At which strain along [001] under uniaxial stress does the volume per atom of Ta3Nb3C4N2 (Pm) come to 11.825 Å³, within 0.010 Å³? This is answered with calculations using PET-OMAD-S in UPET. The choice is limited to 0, +1.5, +3 and +4.5 %, because runs were possible only at these settings.

We start at 0 %, which gives 11.746 Å³. Up to this point the value was too low. It is known that stretching a crystal usually gives it more volume, so the search moved to +3 % and obtained 11.905 Å³.

A linear estimate from the last two runs puts the target at about +1.5 %, so the next run is at +1.5 %, the nearest setting available. It gives 11.828 Å³. This is within the tolerance, so the search ended after three runs.